### Finding the strain along [001] under uniaxial stress that gives TiN (rock salt) a chosen Fermi velocity

The aim is to find the strain along [001] under uniaxial stress that gives TiN (rock salt) a Fermi velocity of 7.19 ×10⁵ m/s, to within 0.01 ×10⁵ m/s. Runs with PBE+D3(BJ)-ATM in the unnamed code settle the question. Runs are available only at the following settings: -2, -1, 0, +1 and +2 %.

At 0 %, the starting point, the result is 7.24 ×10⁵ m/s.

That is too high. One run does not show which way to go, so a second run follows at −2 %. It gives 7.33 ×10⁵ m/s.

A linear estimate from the last two runs points to about +1.1 %. The run is made at +1 %, the nearest available setting, and yields 7.17 ×10⁵ m/s.

The search ends without a match. Settings 0 % and +1 % are neighbours, and the target of 7.19 ×10⁵ m/s falls between their results, yet both miss the tolerance. The nearer one is +1 %, which gives 7.17 ×10⁵ m/s. Drawing a straight line between the two results puts 7.19 ×10⁵ m/s at roughly +0.7 %.